Which of the films that contain sodium has the required surface energy

Which of 11 films that contain sodium has a surface energy of 1.39 J/m², within 0.05 J/m²? We calculated the surface energy for one candidate at a time with PET-OMat-S in UPET.

For each candidate, the mean nearest-neighbour distance from earlier calculations is as follows:

```
candidate,crystal structure,film,mean nearest-neighbour distance (Å)
Na4SnS4(001),P-42_1c,3.5 Å,2.591
NaBiSeS(11-20),R3m,6.1 Å,2.693
NaBiS2(11-20),R-3m,4.1 Å,2.595
Na2Pt(10-10),P6_3/mmc,4.2 Å,2.756
NaAlO2(010),Pna2_1,7.1 Å,1.862
NaLi6Sc(10-10),R-3m,4.3 Å,2.905
NaPN2(110),I-42d,10.5 Å,1.812
Na3AlGeSe(010),Ima2,6.9 Å,2.792
BaNa9(11-20),P-6m2,7.8 Å,3.641
Na2Te(110),antifluorite,7.8 Å,3.101
Na2Se(110),antifluorite,4.8 Å,2.859
```

Among earlier results for films that contain sodium, those with a larger mean nearest-neighbour distance mostly have a lower surface energy, which guides the choice here. For Na2Se(110), the first candidate, the surface energy is 0.29 J/m². Too low. A smaller mean nearest-neighbour distance should help, so NaPN2(110) (1.812 Å) comes next, giving 1.38 J/m². This meets the target of 1.39 J/m², so it is the crystal in question.